Among 8 films with (10-10) faces, we look for an electron affinity of 4.09 eV with a tolerance of 0.07 eV. The electron affinity of each candidate is calculated with RPBE in SIESTA 5.4.2, one at a time. The crystal structures were relaxed beforehand with a different method, PBE. Earlier calculations give the band gap of each candidate, as listed below.

```json
[
  {"candidate": "TlBiTe2(10-10)", "crystal structure": "R-3m", "film": "6.6 Å", "band gap (eV)": 0.15},
  {"candidate": "MgCdSe2(10-10)", "crystal structure": "P6_3mc", "film": "7.5 Å", "band gap (eV)": 1.64},
  {"candidate": "Mg3Cd3Te2SeS3(10-10)", "crystal structure": "P31m", "film": "13.0 Å", "band gap (eV)": 2.04},
  {"candidate": "Ca2PbF6(10-10)", "crystal structure": "P-3m1", "film": "7.0 Å", "band gap (eV)": 4.80},
  {"candidate": "BP(10-10)", "crystal structure": "wurtzite", "film": "16.6 Å", "band gap (eV)": 0.55},
  {"candidate": "InN(10-10)", "crystal structure": "wurtzite", "film": "6.2 Å", "band gap (eV)": 0.82},
  {"candidate": "BN(10-10)", "crystal structure": "wurtzite", "film": "13.3 Å", "band gap (eV)": 3.89},
  {"candidate": "GaAs(10-10)", "crystal structure": "wurtzite", "film": "10.6 Å", "band gap (eV)": 1.08}
]
```

The choice is guided by earlier results for films with (10-10) faces. In these, the crystals with a larger band gap mostly have a smaller electron affinity.

Candidate 1 is BN(10-10), with a calculated electron affinity of 2.48 eV.

Too low. Following the rule of thumb, we pick GaAs(10-10), with a smaller band gap of 1.08 eV. The result is 3.66 eV.

To raise the result, we choose a smaller band gap. The candidate TlBiTe2(10-10) (0.15 eV) gives 4.04 eV.

The result lies within the tolerance around the target, which makes this crystal the answer to the search.